## Mg2PN3 (Cmc2_1): setting strain normal to the plane by biaxial strain in the (100) plane

This search looks for the biaxial strain in the (100) plane at which the strain normal to the plane of Mg2PN3 (Cmc2_1) comes to −0.819 %, to within 0.200 %. PBEsol calculations, run in VASP. We can compute at -2.4, -1.2, +1.2 and +2.4 %, and at no setting in between.

The first calculation, at −1.2 %, returns 0.887 %.

Current result: too high. Because a crystal that is stretched in a plane usually gets thinner across it, +1.2 % is the setting to try next. The run gives −0.796 %. The target is met within tolerance after two runs. No further runs.